The aim is the share of Cl replaced by Br at which K2PdCl4 (P4/mmm) has a lattice parameter c of 4.136 Å (tolerance 0.010 Å). Runs were done with PBEsol in VASP 6.6.1. The setting can only take the values 0, 25, 75 and 100 %.

Starting at 75 % gives 4.242 Å.

The value is above target. To find the direction, a second run at 25 % gives 4.141 Å. That is within the tolerance of the target, so the search stops here after two runs.